My aim was a crystal with an electron affinity of 1.2 eV, within 0.1 eV, chosen from 14 films with (010) faces. I calculated each candidate's electron affinity in turn with HSE06+D3(BJ) in VASP. The structures themselves come from an earlier relaxation with PBEsol. The table below lists the band gap for every candidate, taken from earlier calculations.

```
candidate,crystal structure,film,band gap (eV)
Mg4TeSe3(010),Cm,6.5 Å,3.6
LaCO(010),C2/m,7.9 Å,4.2
MgSnO2(010),P2_1/m,5.3 Å,2.3
Al2In3SbAs4(010),Cm,8.5 Å,1.7
Ga3InSbAs3(010),Cm,10.4 Å,1.3
AlB3As2P2(010),Cm,8.5 Å,1.1
In3Sb2P(010),Imm2,6.7 Å,0.9
GeSnN2(010),Ima2,11.5 Å,1.2
LiAsSe2(010),Cc,8.1 Å,1.3
BiSbTe2S(010),Cm,8.4 Å,1.0
CdHg2Te3(010),Imm2,13.8 Å,1.3
MgZn3SeS3(010),Cm,9.7 Å,3.7
AlH3(010),Pnnm,11.0 Å,4.0
SrCaH4(010),Pmc2_1,13.9 Å,3.5
```

In earlier results for films with (010) faces, a larger band gap is mostly paired with a smaller electron affinity. I used that pattern to decide which candidate to try.

1. The first candidate is AlB3As2P2(010), and its electron affinity comes out as 4.5 eV.
2. That is too high, so next comes a crystal with a larger band gap: LaCO(010), with 4.2 eV. It gives 1.2 eV.

This is the crystal I was looking for, and the search ends after two runs.